We want the biaxial strain in the (0001) plane that brings the minimum direct gap of Al2AsP (R3m) to 2.495 eV, with a tolerance of 0.050 eV. To find it, we run calculations with G0W0@PBEsol in VASP at several settings. The structures used here were relaxed beforehand with PBEsol. For this exercise, a calculation can be done at 0, +1, +2 and +3 %, but not in between or beyond these values.

Our first try is at 0 %, and it comes out at 2.919 eV. We began at one end of the range and got a value above the target. The search can only continue in one direction now. Trying +2 % gives 2.639 eV.

Drawing a straight line through the last two points, we expect the target near +3.0 %. We run the closest setting, +3 %, and get 2.398 eV. Here the search runs out of settings. Between the neighbours +2 % and +3 % the result passes through 2.495 eV, but neither lands within the tolerance. We report +3 % as the closest, with 2.398 eV, and note that a straight line between the two results meets the target at about +2.6 %.